The target was a band gap of 0.863 eV, with a tolerance of 0.100 eV, and the candidates were 11 crystals that contain germanium. Each run used RPBE in Quantum ESPRESSO and covered a single candidate. All crystal structures had been relaxed beforehand with PBE. For every candidate, the mean atomic mass had been known beforehand. The table below gave it.

| candidate | mean atomic mass (u) |
|---|---|
| Ge2As2O (Cmc2_1) | 62.2 |
| Si3Ge (C2/m) | 39.2 |
| Sc2GeTe4 (I-4m2) | 96.1 |
| Si3GeO8 (P3m1) | 23.7 |
| Sc2GeTe2Se2 (Imm2) | 82.2 |
| Si3Ge2Sn2C3 (P3m1) | 50.3 |
| ZrHfTiGeO8 (P2) | 43.2 |
| Pd2GeBi (Cm) | 123.6 |
| TiNbSiGe (Pmmm) | 60.4 |
| CoNi3Si2Ge2 (Pm) | 54.6 |
| Ge2Sn2Pb3C3 (P3m1) | 104.0 |

Earlier data on crystals that contain germanium showed a higher mean atomic mass mostly paired with a smaller band gap. The next candidate was chosen with this in mind.

A first run was made for Sc2GeTe2Se2, giving 0.425 eV.

The last value fell short of the target, so Ge2As2O, with its lower mean atomic mass of 62.2 u, was calculated next, giving 0.810 eV.

This crystal fell within the tolerance, so the search was complete after two runs.